Among 12 crystals that contain indium, one is sought whose band gap equals 1.45 eV, to within 0.09 eV. Candidates are calculated one after another with r2SCAN+rVV10, using the unnamed plane-wave code. The atomic positions and cell shapes were taken from earlier relaxations carried out with PBE. The candidates and their known values of the mean atomic mass are presented in the following table.

```
candidate      structure  mean atomic mass (u)
Al2Ga3In3N8           Cm                  45.0
YGa9In2N12            P1                  46.4
Ga3InSb4             R3m                 101.4
Ga3InP4              R3m                  56.0
Sc2AlGaInN5           Cm                  37.1
Ga3In3B2N8            Cm                  43.0
InCoAgSb          Pmn2_1                 100.8
In3As2P             Imm2                  87.5
Zn2Al3InO8            Cm                  32.5
In2CoAu             Cmmm                 121.4
AlGa3In3BN8           Cm                  44.0
InSb         zinc blende                 118.3
```

Earlier results for crystals that contain indium show that those with a higher mean atomic mass mostly have a smaller band gap, and this tendency guides the choice of candidates.

The search begins with In3As2P, for which the calculation gives 0.15 eV.

The value lies below the target. The next candidate is therefore Sc2AlGaInN5, with a lower mean atomic mass of 37.1 u, and its calculation yields 2.16 eV.

A linear estimate from the last two results puts the target near a mean atomic mass of 54.9 u. Of the candidates still available, Ga3InP4, at 56.0 u, is closest, and its calculation yields 1.29 eV.

A linear estimate based on the last two calculations gives a mean atomic mass of approximately 52.5 u. The search continues with YGa9In2N12, whose mean atomic mass of 46.4 u is the nearest available, and obtains 1.51 eV.

At 1.51 eV, the value obtained for YGa9In2N12 meets the target, and the search concludes after four runs.